# A search of crystals that contain silicon for a given mean nearest-neighbour distance

The target is a mean nearest-neighbour distance of 2.34 Å, within 0.04 Å. The candidates are 11 crystals that contain silicon. They are calculated one after the other with PBE in VASP. The mean atomic mass is known for every candidate. It is given below:

| candidate | structure | mean atomic mass (u) |
|---|---|---|
| Zr2TiNiSi4 | Pm | 50.17 |
| MgSc2Si2O8 | P-3c1 | 22.95 |
| TiNiSi4 | Amm2 | 36.48 |
| ZrSiGe | Fdd2 | 63.98 |
| ZrSi5N8 | R-3m | 24.55 |
| TiMoSi2Ge2 | C2 | 57.54 |
| ZrSi4Ge2C3 | P3m1 | 38.49 |
| Ta7WSi2C6 | Cm | 98.67 |
| MgSiO3 | Ibam | 20.08 |
| ZrWSi2Ge2 | Amm2 | 79.42 |
| WSi2C3 | P3m1 | 46.01 |

For crystals that contain silicon, mean atomic mass and mean nearest-neighbour distance mostly rise together in earlier results. A higher mean atomic mass thus points to a larger mean nearest-neighbour distance. This rule is limited to crystals that contain silicon.

ZrSi5N8 is calculated first and gives 1.85 Å. Too low. Next comes Zr2TiNiSi4, whose mean atomic mass is higher at 50.17 u. Its result is 2.51 Å. By a linear estimate, the target corresponds to a mean atomic mass of about 43.57 u. Among those left, WSi2C3 (46.01 u) is closest. The calculation gives 1.93 Å. The range from 46.01 u to 50.17 u is where the wanted mean atomic mass should lie. That range follows from the results so far and the rule that guided the search. It contains no untried candidate. The closest result was 2.51 Å, for Zr2TiNiSi4. The search ends here without a match.